# Finding the share of B replaced by Al that gives BP (zinc blende) a chosen maximum zone-centre vibration frequency

The task is to find the share of B replaced by Al at which BP (zinc blende) has a maximum zone-centre vibration frequency of 655.68 cm⁻¹, within 10.00 cm⁻¹. Calculations with PET-OMAD-S, run in UPET, provide the answer. The available runs cover 0, 25, 50, 75 and 100 % and nothing in between.

The first run, at 100 %, gives 431.82 cm⁻¹. With the first run at an extreme setting already falling short, the search can move in one direction only. It continues with 75 % and obtains 571.01 cm⁻¹.

A straight line through the last two runs reaches the target at about 60 %. The nearest available setting is 50 %, which gives 657.07 cm⁻¹. This lies close enough to the target to end the search.